Identification of a crystal with a specified mean nearest-neighbour distance among crystals that contain zinc

The mean nearest-neighbour distance of 13 crystals that contain zinc is computed candidate by candidate at the PET-OMat-S+D3(BJ) level in UPET 0.3.1 until a value of 1.7923 Å within 0.0200 Å is obtained.

The following table gives the mean atomic mass of each candidate, which is known in advance.

```
candidate   structure  mean atomic mass (u)
ZnCdHgSe3        P3m1                   103
ZnSe         wurtzite                    72
Zn2NCl            R3m                    45
ZnSn7O8          Pmm2                    64
MgZn3O4          P3m1                    36
Zn5Te4Se          I-4                    92
ZnCd3Se4         Pmm2                    90
CaZn2CdO4        Amm2                    43
MgZnCdS3         P3m1                    50
Zr2TiZn3N6       P31m                    43
Zn2TeSe          P3m1                    84
Mg2ZnSi3N6         Cm                    24
Mg3ZnO4          R-3m                    25
```

In previous results for crystals that contain zinc, the mean atomic mass and the mean nearest-neighbour distance tend to rise together, so a higher mean atomic mass is taken to indicate a larger mean nearest-neighbour distance when candidates are selected.

A value of 2.1781 Å is obtained for ZnSn7O8, the first candidate. A lower mean atomic mass is sought next because the value is too high, and Mg3ZnO4, with a mean atomic mass of 25 u, gives 2.1094 Å. The result lies above the target, and the next candidate is therefore Mg2ZnSi3N6, whose mean atomic mass is lower at 24 u. A value of 1.7819 Å is obtained. With this value, the target of 1.7923 Å is reached, and this crystal was taken as the answer after three runs.